We search for the biaxial strain in the (111) plane that gives Ru (fcc) a volume per atom of 13.289 Å³ within 0.020 Å³. The volume per atom is calculated with PBEsol in Quantum ESPRESSO. Only the settings -1, -0.5, 0, +0.5 and +1 % are available for calculation.

The search starts at -1 %, which gives 13.205 Å³. The last result was too low. The relevant physical fact is that stretching a crystal usually gives it more volume. Accordingly, 0 % was chosen next. This run gave 13.402 Å³. The last two runs, joined by a straight line, point to about -0.57 %. The closest available setting, -0.5 %, gives 13.303 Å³. The target is met within the tolerance. The search ends with this run.